**Dependence of the mean nearest-neighbour distance of Zn3SeS2 (P6_3mc) on pressure**

The aim is to find the pressure at which the mean nearest-neighbour distance of Zn3SeS2 (P6_3mc) reaches 2.270 Å, within 0.003 Å. This is determined by calculations with PBEsol in VASP. No settings other than 0, 2, 4, 6 and 8 GPa are accessible in the calculations.

The first run, at 0 GPa, gave 2.340 Å. As the result is too high and pressure usually brings the atoms closer together, the search was moved accordingly. With 2 GPa, 2.320 Å was obtained. The step was too small. A run further along, at 4 GPa, resulted in 2.302 Å. A linear estimate from the last two results places the target near 7.6 GPa. The closest available setting is 8 GPa, which gave 2.272 Å. With this result inside the tolerance, the search was concluded after four runs.